We look for a crystal among 13 films that contain sulfur whose electron affinity is 3.416 eV, to within 0.100 eV. Each candidate is calculated in turn, using LDA in SIESTA 5.4.2. The geometries used here come from an earlier relaxation with PBEsol.

For each candidate, the band gap is already available from earlier calculations. These values are collected in the following table.

```json
[
  {"candidate": "BiS2(001)", "crystal structure": "C2/m", "film": "22.0 Å", "band gap (eV)": 0.939},
  {"candidate": "Na2PS3(110)", "crystal structure": "C2/m", "film": "16.7 Å", "band gap (eV)": 2.683},
  {"candidate": "Zn5Se2S3(11-20)", "crystal structure": "R3m", "film": "3.9 Å", "band gap (eV)": 3.298},
  {"candidate": "SnPbSeS(11-20)", "crystal structure": "R3m", "film": "4.2 Å", "band gap (eV)": 1.274},
  {"candidate": "Zn4CdS5(11-20)", "crystal structure": "R3m", "film": "3.8 Å", "band gap (eV)": 3.030},
  {"candidate": "Pb5Te2S3(11-20)", "crystal structure": "R-3m", "film": "8.6 Å", "band gap (eV)": 1.013},
  {"candidate": "GaCuS2(11-20)", "crystal structure": "P3m1", "film": "5.6 Å", "band gap (eV)": 0.972},
  {"candidate": "Zr3S2O4(100)", "crystal structure": "–", "film": "8 Å, S at the surface", "band gap (eV)": 1.212},
  {"candidate": "Na2SO4(010)", "crystal structure": "Fddd", "film": "12.2 Å", "band gap (eV)": 4.314},
  {"candidate": "Pb2SeS(110)", "crystal structure": "P4/mmm", "film": "12.0 Å", "band gap (eV)": 0.951},
  {"candidate": "Si7S2O12(0001)", "crystal structure": "–", "film": "13 Å, S at the surface", "band gap (eV)": 2.844},
  {"candidate": "Ge2TeS(010)", "crystal structure": "Cm", "film": "9.9 Å", "band gap (eV)": 0.569},
  {"candidate": "CdPb2SeS2(10-10)", "crystal structure": "P-3m1", "film": "14.2 Å", "band gap (eV)": 0.783}
]
```

Earlier results indicate a rule for films that contain sulfur. Those with a larger band gap mostly show a smaller electron affinity. The search relies on this rule. The search begins with Zr3S2O4(100), which gives an electron affinity of 5.315 eV. The value is above the target. The next candidate needs a larger band gap. Zn5Se2S3(11-20) has 3.298 eV and gives 2.841 eV. From a linear estimate through the last two points, the target lies at a band gap of about 2.813 eV. Si7S2O12(0001), at 2.844 eV, comes closest and returns 4.286 eV. A straight line through the last two results puts the target at a band gap of about 3.117 eV. Of the crystals left, Zn4CdS5(11-20) comes nearest with 3.030 eV, and it gives 3.409 eV. This is the crystal that was looked for. No further candidates need to be checked.